Here is how I found the biaxial strain in the (0001) plane at which CaMg2Sb2 (P-3m1) has a minimum direct gap of 1.241 eV, to within 0.020 eV. All runs were done with PBEsol in VASP 6.6.1. Bear in mind that the calculations can be set up at -0.5, 0, +0.5 and +1 % and at no other settings.

My starting point was -0.5 %, and the result there was 1.463 eV.

Since the starting run sat at the extreme end of the range and its result was already too high, the search could only move the other way. I tried 0 % next and got 1.356 eV.

A straight line through the last two runs reaches the target at about +0.54 %, and the nearest setting available is +0.5 %, which gave 1.251 eV.

Since this lies within the tolerance, the search was complete after three runs.